Using the unnamed code with PBEsol, several runs were made to find the pressure at which BaO (rock salt) has a mean nearest-neighbour distance of 2.6704 Å, allowing a difference of 0.0040 Å. Calculations can only be carried out at the following settings: 0, 2, 4 and 8 GPa.

The value at 2 GPa, the first setting tried, is 2.7227 Å. Because pressure usually brings the atoms closer together, and the value at this point is too high, it makes sense to move to 8 GPa. This run gave 2.6686 Å. This meets the target of 2.6704 Å within the tolerance, and the search ends. Interpolation between the runs gives about 7.80 GPa as the setting for exactly 2.6704 Å.